We have 12 crystals that contain magnesium, and we want to find one with a volume per atom of 22.705 Å³, within 0.600 Å³. The volume per atom is calculated with PET-OMat-S+D3(BJ) in UPET, one candidate at a time.

Before we start, it helps to look at the known mean atomic mass of each candidate, listed below.

| candidate | structure | mean atomic mass (u) |
|---|---|---|
| Ca2Mg4Se3S3 | P2/c | 42.54 |
| MgZn3Pb2Se6 | P31m | 92.39 |
| MgCdSeS | P3m1 | 61.94 |
| Mg2SiO4 | P-3m1 | 20.10 |
| Mg3ZnTe4 | P-43m | 81.09 |
| CaMg2S3 | P-3m1 | 30.81 |
| Mg2PbI3Br3 | Pm | 97.36 |
| Mg3CdTe4 | P-43m | 86.97 |
| BaMg2As2 | P-3m1 | 67.16 |
| Mg3Bi2 | P-3m1 | 98.17 |
| MgHgBr2Cl2 | Cm | 75.93 |
| Mg2Ge2Sb3As | C2 | 79.26 |

Earlier calculations on crystals that contain magnesium show a trend that guides our choice: crystals of this kind with a higher mean atomic mass mostly have a larger volume per atom.

First we take MgZn3Pb2Se6, for which the volume per atom is 27.785 Å³. To bring the value down, a crystal with a lower mean atomic mass is needed. MgHgBr2Cl2, with a mean atomic mass of 75.93 u, gives 26.355 Å³. A linear estimate from the last two results suggests a mean atomic mass of about 33.92 u. Among the crystals still left, CaMg2S3 is nearest, at 30.81 u. Its result is 18.769 Å³. From a straight line through the two most recent results, we aim for a mean atomic mass of about 54.22 u. The nearest candidate left is MgCdSeS, at 61.94 u, and the calculation gives 25.475 Å³. A straight line through the last two results puts the target at a mean atomic mass of about 49.08 u. Of the candidates left, Ca2Mg4Se3S3 comes nearest, with 42.54 u, and it gives 20.209 Å³. Here the search stops without a result. If we follow the rule that guided it and look at the values gathered so far, the mean atomic mass we are after should be between 42.54 u and 61.94 u. No untried candidate sits inside those bounds. Of all the crystals we computed in five runs, Ca2Mg4Se3S3 came closest, with a value of 20.209 Å³.